### Selecting one of the films with (110) faces by its ionisation energy

Which of 11 films with (110) faces has an ionisation energy of 4.071 eV, within 0.100 eV? The ionisation energy is calculated for one candidate at a time with RPBE in GPAW 26.7.0. The crystal structures had been relaxed with PBE before these calculations. The following values of band gap come from earlier calculations on the candidates.

| candidate | crystal structure | film | band gap (eV) |
|---|---|---|---|
| SiC(110) | zinc blende | 4.7 Å, H-capped | 2.850 |
| Mg5Zn2O7(110) | – | 10 Å, Zn at the surface | 1.196 |
| SiGeO4(110) | C222_1 | 5.1 Å | 4.404 |
| NaAgO(110) | half-Heusler | 8.1 Å | 0.155 |
| BN(110) | zinc blende | 3.8 Å | 0.532 |
| Ga2AsP(110) | Pmc2_1 | 6.9 Å | 1.477 |
| CsKF2(110) | P4/mmm | 5.8 Å | 4.133 |
| ZrTiO4(110) | Pmc2_1 | 10.8 Å | 2.983 |
| ZnS(110) | zinc blende | 9.6 Å | 2.477 |
| SnPbTe2(110) | P4/mmm | 9.7 Å | 0.365 |
| MgO(110) | – | 10 Å, Mg at the surface | 2.113 |

The choice is guided by a trend seen in earlier results for films with (110) faces: those with a larger band gap mostly show a higher ionisation energy.

The calculation for ZrTiO4(110), the first candidate, gives 7.139 eV.

That is too high, so a crystal with a smaller band gap comes next: NaAgO(110), whose band gap is 0.155 eV. It gives 3.308 eV.

By a linear estimate from the last two results, the target lies near a band gap of 0.718 eV. The closest remaining candidate is BN(110) (0.532 eV), which gives 6.104 eV.

A linear estimate places the target at a band gap of about 0.258 eV. The nearest candidate still available is SnPbTe2(110), with 0.365 eV, and its result is 4.060 eV.

With this result the target is met, and the search among the crystals is complete.